The pressure at which HfC (rock salt) attains a specified lattice parameter a

At which pressure does the lattice parameter a of HfC (rock salt) reach 4.55 Å, within 0.01 Å? This is determined here through PBE+SOC calculations in VASP. Results can be obtained at 0, 4, 8 and 16 GPa. Intermediate or additional settings are not available.

The first run, at 0 GPa, gives 4.65 Å. At this stage the result is too high. It is known that pressure usually shortens the lattice parameters. The search therefore moves to 8 GPa, where the value is 4.60 Å. A straight line through the last two runs reaches the target at about 16.0 GPa. The nearest available setting, 16 GPa, gives 4.55 Å. This lies within the tolerance, and the search ends here.